Tuning the mean nearest-neighbour distance of Li4CuAgSb2 (R3m) through the thickness of a film with (11-20) faces

To find the thickness of a film with (11-20) faces at which Li4CuAgSb2 (R3m) attains a mean nearest-neighbour distance of 2.642 Å, within 0.001 Å, we performed a series of PBE calculations with the unnamed code. Since runs are possible only at 4.6, 6.9, 9.2 and 11.5 Å, the answer is restricted to these values.

The search started from 11.5 Å, which gives a value of 2.665 Å. With the first run at the edge of the range giving too high a value, the search could continue in one direction only, and the run at 9.2 Å then gave 2.664 Å. The last step moved the value in the right direction but not far enough, so we continued to 6.9 Å, which gives 2.642 Å. The result is thus within the tolerance, and the search concluded after three runs in total.

A complete record of the runs discussed above is given in the table that follows, in the order of their execution.

| thickness (Å) | mean nearest-neighbour distance (Å) |
|---|---|
| 11.5 | 2.665 |
| 9.2 | 2.664 |
| 6.9 | 2.642 |